Calculations with PET-OMAD-S in UPET 0.3.1, done one candidate at a time, are used to find which of 8 crystals that contain hafnium has a volume per atom of 10.5 Å³ within 0.3 Å³. Each candidate's mean atomic mass, known beforehand, is given in the following table.

```
candidate   structure  mean atomic mass (u)
HfTi             Pmm2                   113
Hf4VC5           R-3m                    82
HfTi3N4          Cmmm                    47
BaHf2W2S6      P4/mmm                    96
HfMoN2          P-3m1                    76
ZrHf3O8         P-42m                    63
HfTiNbN3        P-3m1                    60
HfTiNi2Sn2      P-4m2                    97
```

For crystals that contain hafnium, earlier results show that the volume per atom is mostly larger where the mean atomic mass is higher. This rule guides which candidate comes next.

A first calculation, for HfTi3N4, yields 9.9 Å³. Since the result falls short of the target, HfTiNbN3 follows, its mean atomic mass being higher at 60 u. The result is 10.4 Å³. With this result, the crystal sought has been found, and the search stops after two runs.